I looked for a formation energy of -0.2425 eV/atom, within 0.0600 eV/atom, among 10 crystals that contain boron. Each candidate was calculated in turn, using PBE+D3(BJ) in GPAW.

From earlier calculations, the candidates have the following mean nearest-neighbour distances.

| candidate | structure | mean nearest-neighbour distance (Å) |
|---|---|---|
| InB2Sb3 | P-6m2 | 2.3271 |
| AlB3PN3 | P3m1 | 1.6756 |
| InB3N4 | P-6m2 | 1.7009 |
| AlB5As6 | Amm2 | 1.9829 |
| ScGaBAs3 | P6_3mc | 2.4578 |
| AlB5Sb6 | P-62m | 2.1839 |
| InB5N6 | R32 | 1.5173 |
| AlB7P8 | P-6m2 | 1.8838 |
| B2PN | Cmm2 | 1.5593 |
| AlBSbAs | Pmm2 | 2.2837 |

Earlier results help here. For crystals that contain boron, those with a larger mean nearest-neighbour distance mostly show a higher formation energy. So the mean nearest-neighbour distance guides the search.

First up was AlBSbAs. The result was 0.1921 eV/atom.

The value was too high, so the next candidate needed a smaller mean nearest-neighbour distance. AlB5As6 has 1.9829 Å. Its result was 0.5118 eV/atom.

That didn't follow the rule. The result for AlB5As6 moved away from the target, so more than mean nearest-neighbour distance matters here. I kept going. Since the value is too high, the search moves to a smaller mean nearest-neighbour distance. The choice is B2PN (1.5593 Å), which gives -0.2138 eV/atom.

This one fits, so I stopped here.